**Screening films with (110) faces for a target electron affinity**

Search among 14 films with (110) faces for an electron affinity of 4.330 eV, tolerance 0.100 eV. Method: LDA in GPAW, one candidate per run.

The candidates and their band gap, as found in earlier calculations, are as follows.

| candidate | crystal structure | film | band gap (eV) |
|---|---|---|---|
| ZnSnP2(110) | I-42d | 7.9 Å | 0.557 |
| CsCl(110) | CsCl type | 8.4 Å | 4.418 |
| ZrSnS4(110) | Imma | 7.6 Å | 0.855 |
| Ta2O5(110) | Cmmm | 7.3 Å | 2.687 |
| LiCl(110) | rock salt | 9.0 Å | 4.915 |
| AgInTe2(110) | I-42d | 4.5 Å | 1.515 |
| KNa2AgH4(110) | – | 10 Å, Ag at the surface | 0.962 |
| InCuTe2(110) | I-42d | 6.5 Å | 0.164 |
| Sn(110) | diamond | 9.5 Å, H-capped | 0.547 |
| GaAs(110) | Pa-3 | 9.7 Å | 0.344 |
| K2Se3(110) | Cmc2_1 | 12.0 Å | 0.870 |
| Sc2InN3(110) | I4/mmm | 6.7 Å | 1.365 |
| In5Sb3As2(110) | – | 11 Å, As at the surface | 0.432 |
| Si4SeO7(110) | – | 12 Å, Se at the surface | 2.439 |

In earlier results for films with (110) faces, band gap and electron affinity mostly move in opposite directions. A larger band gap points to a smaller electron affinity. The next candidate is picked on that basis. Ta2O5(110) is calculated first and gives 4.223 eV. The result is below target. We move to a smaller band gap and pick Si4SeO7(110) (2.439 eV). Result: 4.319 eV. This crystal fits the target 4.330 eV. The search ends here, after two runs.